Out of 9 crystals that contain gallium, one is sought whose mean nearest-neighbour distance equals 2.761 Å within 0.030 Å. The mean nearest-neighbour distance is computed candidate by candidate with r2SCAN in VASP 6.6.1.

The mean atomic mass is already known for every candidate. The table below lists it.

```json
[
  {"candidate": "Ga3PN2 (R3)", "mean atomic mass (u)": 45},
  {"candidate": "Ga3As2N (Imm2)", "mean atomic mass (u)": 62},
  {"candidate": "Al3GaTe3Se (Immm)", "mean atomic mass (u)": 77},
  {"candidate": "AlGaInP3 (I4mm)", "mean atomic mass (u)": 51},
  {"candidate": "AlGa4InN6 (P3)", "mean atomic mass (u)": 42},
  {"candidate": "Al3GaCd2Se8 (C2)", "mean atomic mass (u)": 72},
  {"candidate": "ScGa3O6 (R3)", "mean atomic mass (u)": 35},
  {"candidate": "GaCuSi2O6 (R3)", "mean atomic mass (u)": 29},
  {"candidate": "AlGaBi2 (R3m)", "mean atomic mass (u)": 129}
]
```

For crystals that contain gallium, those with a higher mean atomic mass have mostly shown a larger mean nearest-neighbour distance in earlier results. The choice of the next candidate follows this pattern.

1. For the first candidate, Ga3As2N, the mean nearest-neighbour distance is 2.137 Å.
2. The value falls short of the target, so the search moves to a higher mean atomic mass. The next candidate, AlGaBi2, has 129 u. It yields 2.751 Å.

This crystal meets the target of 2.761 Å within the tolerance. Two runs were needed in total.